Which strain along [010] under uniaxial stress gives Al2Ga3InN6 (Cm) a minimum direct gap of 1.77 eV, to within 0.01 eV? We find out by calculating with PBEsol in Quantum ESPRESSO. Here the calculations cover -1, 0, +1 and +2 % and no other settings.

We begin with 0 %, which gives 1.73 eV. That is too low, and one run doesn't tell us which way to go, so we try +2 % next, which gives 1.79 eV. A straight line through our last two results says about +1.3 %. We pick +1 %, the setting nearest to it, and get 1.76 eV. That falls inside the tolerance around the target, and we are done after three runs.